### Biaxial strain in the (001) plane as a control on the maximum zone-centre phonon frequency without LO shift of SiO2 (rutile)

The task is to find the biaxial strain in the (001) plane at which the maximum zone-centre phonon frequency without LO shift of SiO2 (rutile) reaches 876 cm⁻¹, within 6 cm⁻¹, using PBEsol calculations in VASP. Only the settings -3, -1.5, 0, +1.5 and +3 % were available for the runs.

The first run, at 0 %, gives 926 cm⁻¹. A second run at −1.5 % is needed, because the value is too high and one point alone does not show the direction. It gives 958 cm⁻¹.

Linear estimation from the last two runs gives about +2.3 %. At +3 %, the closest setting available, the result is 872 cm⁻¹. Here the target of 876 cm⁻¹ is met within the tolerance, after three runs in total.